**Adjusting pressure to reach a set volume per atom for Ca2VN3 (C2/c)**

The pressure is sought at which Ca2VN3 (C2/c) has a volume per atom of 13.014 Å³ (tolerance 0.030 Å³). Runs are done with PBEsol in the unnamed plane-wave code. Calculations are restricted to the settings 0, 2, 4 and 6 GPa.

Starting at 0 GPa, the result is 13.694 Å³. Status: the value is too high. It is known that pressure lowers the volume per atom. Setting 2 GPa lies on the side this indicates, and its result is 13.437 Å³.

A straight line through the last two runs reaches the target at about 5.3 GPa. The nearest available setting, 6 GPa, gives 12.995 Å³. This is within tolerance of the target, and the search ends.